Among 16 crystals that contain bromine, we want one with an effective hole mass of 0.282 mₑ, accepting a deviation of up to 0.050 mₑ. The candidates are run one by one with PBEsol in SIESTA.

The table below lists the band gap of each candidate, taken from earlier calculations.

```
candidate             structure  band gap (eV)
Cs4CaPb3Br12              Im-3m           2.31
BaNa4S2Br2               P4/mmm           2.15
Cs4SnPb3Br12              Im-3m           1.10
CaLiBr3        cubic perovskite           3.02
Li4H8IBr2ClO4                Pm           4.19
Sr2H2BrCl                  P4mm           3.93
K2IBrO6                      Cm           1.56
Na4LiBr5                 I4/mmm           4.22
KBr                   rock salt           4.52
Li4BrCl3                   R-3m           5.14
Rb2IBrO6                     Cm           1.90
La2I3Br3                    P-6           2.54
NaCaBr3        cubic perovskite           3.12
La2Br3Cl3                   P-6           3.44
Li4H8I2BrClO4                Pm           4.08
TlPbBr3        cubic perovskite           1.40
```

Earlier results for crystals that contain bromine show that those with a larger band gap mostly have a larger effective hole mass. We use this to guide the choice of candidates. A first run for Cs4SnPb3Br12 yields 0.106 mₑ. The result is below the target, which points to a crystal with a larger band gap. Next is K2IBrO6 (1.56 eV), giving 0.320 mₑ. This crystal meets the target within the tolerance, so no further candidates were needed after two runs.